Which strain along [0001] under uniaxial stress gives Mg2ZnO3 (P-3m1) the wanted volume per atom?

For Mg2ZnO3 (P-3m1), the task is to find the strain along [0001] under uniaxial stress at which the volume per atom comes to 9.56 Å³, give or take 0.01 Å³. The runs were done with PET-OMAD-S in UPET. Keep in mind that we can only run the calculations at -1, 0, +1 and +2 %, so the answer has to be one of those settings.

A first run at 0 % gives 9.49 Å³.

The current result is too low, and stretching a crystal usually gives it more volume. Putting those two together, the next setting to try was +1 %. It gave 9.54 Å³.

The value moved toward the target, though not far enough. Going further, to +2 %, gives 9.60 Å³.

Neither +1 % nor +2 % gives a value within the tolerance, although the target of 9.56 Å³ lies between their results and they are adjacent settings. The closest is +1 %, with 9.54 Å³. A linear estimate places the target at about +1.3 %.